This section determines the pressure at which the lattice parameter a of Si2GeSn3N8 (Pm) reaches 7.97 Å, within 0.01 Å. The question is answered by calculations with LDA in CP2K 2026.2. Results can be obtained at 0, 2, 4 and 6 GPa, and at no other settings.

An initial calculation at 0 GPa yields 8.08 Å. It is known that pressure usually shortens the lattice parameters. As the value at this stage is too high, the search proceeds to 4 GPa, which gives 7.97 Å. The target is thereby reached within the tolerance, and the search closes after two runs.